This example asks at which pressure the volume per atom of KLaS2 (R-3m) equals 26.4 Å³, to within 0.1 Å³. We answer it by calculations in VASP with PBEsol. Calculations are available only at the following settings: 0, 1.5, 3 and 4.5 GPa.

We start at 1.5 GPa and obtain 27.2 Å³. The value so far is too high. Since pressure lowers the volume per atom, the next setting should lie on the side this indicates, so we try 4.5 GPa. It gives 25.7 Å³.

From a straight line through the two most recent results, the target lies at about 3.1 GPa. So the next run is at 3 GPa, the nearest available setting. It gives 26.4 Å³. This lies close enough to the target, and we stop here.